### Determining the biaxial strain in the (0001) plane needed for a given mean nearest-neighbour distance of TiCoSi (P-62m)

We wish to determine the biaxial strain in the (0001) plane that brings the mean nearest-neighbour distance of TiCoSi (P-62m) to 2.4274 Å, to within 0.0009 Å. The calculations are made in the unnamed code with PBE. It should be kept in mind that runs are possible at -0.5, 0, +0.5 and +1 % and at no other settings.

At 0 %, the calculated value is 2.4149 Å.
The value so far is too low. We know that stretching a crystal usually moves its atoms apart, so the next setting to try is +1 %. It gives 2.4272 Å.
Since this value is close enough to the target of 2.4274 Å, the search is complete. It took two runs.